For Hf2WMo3N6 (P3m1), we seek the strain along [0001] under uniaxial stress giving a uniaxial stress of -10.5 GPa, with a tolerance of 1.0 GPa, from PBEsol calculations carried out in VASP 6.6.1. Calculations are available only at -1.6, -0.8, +0.8 and +1.6 %.

We begin at +1.6 %, which gives 10.1 GPa.

The value so far is too high. Since more stretching needs more tensile stress, the next run used +0.8 %, which gave 5.1 GPa.

A straight line through the last two runs reaches the target at about -1.70 %. The nearest available setting, -1.6 %, gives -10.1 GPa.

The target of -10.5 GPa is thus met within the tolerance, and the search stops here.

The table below lists every run described above, in chronological order.

| strain (%) | uniaxial stress (GPa) |
|---|---|
| 1.6 | 10.1 |
| 0.8 | 5.1 |
| -1.6 | -10.1 |